We want to find the share of Sr replaced by Li at which Sr (fcc) has a mean nearest-neighbour distance of 3.075 Å, to within 0.060 Å, using PBEsol calculations in Quantum ESPRESSO 7.5. Calculations are available only at the following settings: 0, 25, 50, 75 and 100 %.

We begin at 0 % and obtain 4.185 Å. Starting at the limit of the range, the first run gave too high a value. The remaining settings all lie on one side of it. Of these, 25 % comes next. Its run gives 3.996 Å. Continuing in the same direction to 50 % gives 3.628 Å, as the previous step had not gone far enough. That moved in the right direction without reaching the target. A run further on, at 100 %, gives 3.058 Å. That is close enough to the target of 3.075 Å, and the search stops.